For MoN2 (P6_3/mmc), we look for the pressure at which the lattice parameter c comes to 7.6600 Å, allowing 0.0040 Å either way. We use mBEEF in VASP for each calculation. We can only run the calculations at the following settings: 0, 5, 10, 15 and 20 GPa. Values in between are not available.

Our first run is at 0 GPa. It gives 7.6999 Å. Our result is too high, so we need to move the setting. We know that pressure usually shortens the lattice parameters. That points us to 10 GPa, which gives 7.6610 Å. This result is within the tolerance, and we are done after two runs.